### Tuning the band gap of Mg3As2 (Pn-3m) by biaxial strain in the (001) plane

The aim is the biaxial strain in the (001) plane that brings the band gap of Mg3As2 (Pn-3m) to 0.40 eV within 0.02 eV. The calculations use LDA in SIESTA 5.4.2. Calculations are available only at 0, +0.8, +1.6 and +2.4 %.

The calculation at 0 %, the starting point, gives 0.51 eV.

Because the first run, at the end of the range, produced a value above the target, the search continued on the only side left. The run at +0.8 % gave 0.41 eV.

This result lies within the tolerance, which ends the search after two runs.